### Finding a crystal with the right density among crystals of space group Cmmm

We have 15 crystals of space group Cmmm and want the one whose density is 6.61 g/cm³, within 0.30 g/cm³. Each candidate gets its own LDA calculation in VASP 6.6.1, one after another.

The table below gives the mean atomic mass, which we already have for each candidate.

| candidate | mean atomic mass (u) |
|---|---|
| Cr3MoO12 | 27.7 |
| AlMo | 61.5 |
| TiSiO4 | 23.3 |
| MoGeO4 | 38.8 |
| YSc7N8 | 32.2 |
| CoPt3O6 | 74.0 |
| SiPbO4 | 49.9 |
| TiTaMo4 | 102.1 |
| Al4CuRu | 45.4 |
| ZrHfCo4Si4 | 61.8 |
| TaSi | 104.5 |
| Sc7InN8 | 33.8 |
| Zr4CN3 | 52.4 |
| ZrHfO4 | 55.6 |
| ZrW | 137.5 |

For crystals of space group Cmmm, earlier results show that the mean atomic mass and the density mostly rise together, with a higher mean atomic mass going along with a higher density, and that guides the search.

The first candidate is ZrW, with a density of 13.01 g/cm³. The value lies above the target. A crystal with a lower mean atomic mass should help, so ZrHfCo4Si4 (61.8 u) is next, giving 8.01 g/cm³. The linear estimate from the last two results is a mean atomic mass of about 40.6 u. Of those left, MoGeO4 is nearest, with 38.8 u, and it comes out at 6.45 g/cm³. With that result, close to 6.61 g/cm³, this crystal is the one the search was looking for.